## A target band gap: choosing among crystals that contain magnesium

We look for a band gap of 2.85 eV, within 0.20 eV, among 12 crystals that contain magnesium, calculating one candidate at a time with HSE06 in VASP 6.6.1. The crystal structures were relaxed beforehand with another method, r2SCAN.

The mean atomic mass of every candidate is already known:

<table>
<tr><th>candidate</th><th>structure</th><th>mean atomic mass (u)</th></tr>
<tr><td>Mg3ZnSe4</td><td>P-43m</td><td>56.8</td></tr>
<tr><td>MgGeAs2</td><td>I-42d</td><td>61.7</td></tr>
<tr><td>Mg2Ge</td><td>Pnma</td><td>40.4</td></tr>
<tr><td>Mg4Bi2O</td><td>I4/mmm</td><td>75.9</td></tr>
<tr><td>Mg2CrMoN4</td><td>P-3m1</td><td>31.6</td></tr>
<tr><td>MgSc2S4</td><td>spinel</td><td>34.6</td></tr>
<tr><td>Mg2PbS3</td><td>P-3m1</td><td>58.7</td></tr>
<tr><td>MgGeSbAs</td><td>P1</td><td>73.4</td></tr>
<tr><td>Mg2Al3GaO8</td><td>R-3m</td><td>23.4</td></tr>
<tr><td>MgO</td><td>NiAs type</td><td>20.2</td></tr>
<tr><td>Mg3CdSeS3</td><td>R3m</td><td>45.1</td></tr>
<tr><td>KMgNiIO6</td><td>P312</td><td>34.5</td></tr>
</table>

We can use a trend from earlier results: in crystals that contain magnesium, a higher mean atomic mass usually comes with a smaller band gap. We start with Mg2Al3GaO8. Its band gap comes out as 6.36 eV. Since the value is too high, the next candidate has a higher mean atomic mass: Mg3ZnSe4 with 56.8 u, giving 3.23 eV. A linear estimate from the last two results points to a mean atomic mass near 60.9 u. The closest remaining candidate is MgGeAs2, at 61.7 u, which gives 1.52 eV. A straight line through the last two results puts the target at a mean atomic mass of about 57.9 u. Of the crystals left, Mg2PbS3 (58.7 u) comes nearest, and it gives 1.82 eV. After four runs, we stop. The results and the search rule point to a mean atomic mass between 56.8 u and 58.7 u for the wanted crystal. No candidate left untried has a value there. The nearest we found was 3.23 eV, for Mg3ZnSe4.